## Which of the crystals that contain selenium has the minimum direct gap we want

I looked for a crystal with a minimum direct gap of 2.29 eV, within 0.10 eV, among 14 crystals that contain selenium, working through them one at a time with PBE in FLEUR MaX-R8.1. The crystal structures themselves had been relaxed beforehand with r2SCAN.

Below is a table of the candidates with their mean atomic mass, known in advance.

| candidate | structure | mean atomic mass (u) |
|---|---|---|
| Tl3AsSe3 | R3m | 132.1 |
| Ca3SiSe | P3m1 | 45.5 |
| ScTlSe2 | R-3m | 101.8 |
| Mg6TeSeO12 | R-3 | 27.2 |
| MgSe | zinc blende | 51.6 |
| Hf2Pt2SeS7 | Cm | 87.5 |
| Lu3AsSe3 | R3m | 119.5 |
| Cd3HgSe2S2 | P3m1 | 95.0 |
| RbAgSe | half-Heusler | 90.8 |
| ZnCdSeS | P3m1 | 72.2 |
| Na2Se | antifluorite | 41.7 |
| HfZnCu2Se4 | I-42m | 85.9 |
| Hf2Sn2SeS7 | Cm | 74.8 |
| ZnCdSe2 | P-4m2 | 83.9 |

Among crystals that contain selenium, a higher mean atomic mass has mostly gone with a smaller minimum direct gap in earlier results, which helped decide which candidate to try. For ZnCdSeS, the first one I calculated, the result was 0.80 eV. Being too low, the result pointed to a crystal with a lower mean atomic mass. That was Mg6TeSeO12, at 27.2 u, with a result of 3.11 eV. A straight line through the last two results puts the target at a mean atomic mass of about 43.2 u. Of the crystals left, Na2Se comes nearest, at 41.7 u, and it gave 2.11 eV. The short answer is that we did not find it. Everything we have computed points to a mean atomic mass between 27.2 u and 41.7 u, and the rule guiding the search says the same, yet no remaining candidate sits in that interval. Across all three runs, the result that came closest was that of Na2Se, with 2.11 eV.